# A screen of crystals that contain magnesium by minimum direct gap

The question addressed here is which of 12 crystals that contain magnesium reaches a minimum direct gap of 1.461 eV, allowing a deviation of 0.200 eV. Candidates were calculated singly with PBE in GPAW. The known mean atomic masses of the candidates are as follows.

```
candidate	mean atomic mass (u)
MgZn3S4 (P-43m)	43.59
MgSnN2 (R-3m)	42.76
MgF2 (rutile)	20.77
Mg5HgTe6 (P3m1)	90.64
Mg6Se5S (Cm)	47.73
MgCu2SnS4 (I-4)	49.79
LiMgH3 (R3c)	6.85
LaMgTlMoO6 (F-43m)	55.95
MgAlInO4 (Imma)	32.87
MgZn2Te3 (Pmm2)	89.64
Mg4SiSnO8 (F-43m)	26.57
MgCd2HgSe4 (Pmm2)	95.70
```

In earlier results for crystals that contain magnesium, crystals with a higher mean atomic mass have mostly shown a smaller minimum direct gap. This observation is used to choose among the candidates.

1. Starting with Mg6Se5S, the result is 2.651 eV.
2. As the result exceeds the target, the search moves to a higher mean atomic mass. The next candidate, LaMgTlMoO6 (55.95 u), yields 1.630 eV.

The result falls within the tolerance, so this crystal is the one that was looked for, and the search ends after two runs.